Strain along [001] under uniaxial stress and the density of states near the Fermi level of RuSn2 (I4/mcm)

PBEsol calculations in VASP locate the strain along [001] under uniaxial stress that gives RuSn2 (I4/mcm) a density of states near the Fermi level of 0.69 states/eV per atom, within 0.01 states/eV per atom. The setup permits calculations at -3, -2, -1 and 0 % and at no other settings.

A first calculation at 0 % returns 0.66 states/eV per atom.

The search opens at the extreme end of the range, and the result there is too low. That leaves settings on one side only. We run -2 % next and obtain 0.73 states/eV per atom.

A linear estimate from the last two results points to roughly -0.9 %, so the next run goes to -1 %, the closest available setting, and returns 0.69 states/eV per atom.

That meets the target of 0.69 states/eV per atom within the tolerance, and the search stops.

The table below gives the full sequence of runs, in the order in which we made them.

```
strain (%)  DOS within 0.2 eV of the Fermi level (states/eV per atom)
0                                                                0.66
-2                                                               0.73
-1                                                               0.69
```